To find where the minimum direct gap of InP (zinc blende) comes to 1.094 eV, within 0.050 eV, we vary the thickness of a film with (110) faces and calculate each setting with PBEsol in VASP. We can compute the crystal only at 4.2, 10.4, 16.6 and 22.8 Å.

The search opens at 4.2 Å with a result of 1.856 eV. No setting lies past the first one, and that first run gives a value that is too high. The search therefore turns to the remaining side and tries 10.4 Å, which produces 1.115 eV. That is within the tolerance, so the search stops here.